We look for the pressure that gives TiWO5 (I4mm) a minimum direct gap of 0.862 eV, to within 0.020 eV, using PBEsol in Quantum ESPRESSO 7.5. The setup allows runs at 0, 4, 8, 12 and 16 GPa and at no other settings.

Starting point 16 GPa. Result: 1.019 eV.

The value from the first run, at an end of the range, is too high. The search therefore continues on the remaining side with 12 GPa, and the result is 0.929 eV.

A straight line through the last two runs reaches the target at about 9.0 GPa. The nearest available setting is 8 GPa, and it gives 0.849 eV.

The result falls within the tolerance, and the search ends.